## What biaxial strain in the (001) plane gives PbTiO3 (P4mm) the strain normal to the plane we are after

The aim was a strain normal to the plane of 3.65 % for PbTiO3 (P4mm), within 0.40 %, by adjusting the biaxial strain in the (001) plane. All runs were PBE calculations in VASP 6.6.1. The calculations can only be run at -2, -1, +1 and +2 %.

At +1 %, the starting point, the result was -2.23 %.

Because a crystal that is stretched in a plane usually gets thinner across it, a value that is too low tells you which side of the range to search. I therefore went to -2 % and got 3.77 %.

That falls within the tolerance, so no further runs were needed.

Exactly 3.65 % would, by interpolation between the runs, correspond to about -1.94 %.